Looking among crystals that contain ruthenium for a set density of states near the Fermi level

The search covers 9 crystals that contain ruthenium, looking for a density of states near the Fermi level of 0.34 states/eV per atom give or take 0.03 states/eV per atom. Each candidate is calculated in turn, with PBEsol in VASP. Earlier calculations give the mean nearest-neighbour distance of each candidate, as listed below.

```
candidate    structure  mean nearest-neighbour distance (Å)
BaCaRu2O6           Pm                                 2.09
Ti2RhRu         P4/mmm                                 2.65
Ru2WMo          P4/mmm                                 2.72
AlRuBi2O6         C2/m                                 1.98
Ru3MoGe4            R3                                 2.45
NiRu2Si6          Immm                                 2.33
Ti2Ru3MoSi3       Amm2                                 2.46
Ti3Ru5           Im-3m                                 2.63
Co2Ni2Pt3Ru       P4mm                                 2.57
```

In earlier results for crystals that contain ruthenium, the density of states near the Fermi level was mostly higher where the mean nearest-neighbour distance was larger. This rule, limited to crystals that contain ruthenium, informs the selection.

1. The search starts with Ru2WMo, whose density of states near the Fermi level comes out at 1.01 states/eV per atom.
2. That is too high, so next comes a crystal with a smaller mean nearest-neighbour distance: BaCaRu2O6, at 2.09 Å. It gives 0.55 states/eV per atom.
3. Since the value is too high, AlRuBi2O6 is chosen for its smaller mean nearest-neighbour distance of 1.98 Å. Its result is 0.34 states/eV per atom.

This crystal is the one sought. The search is complete after three runs.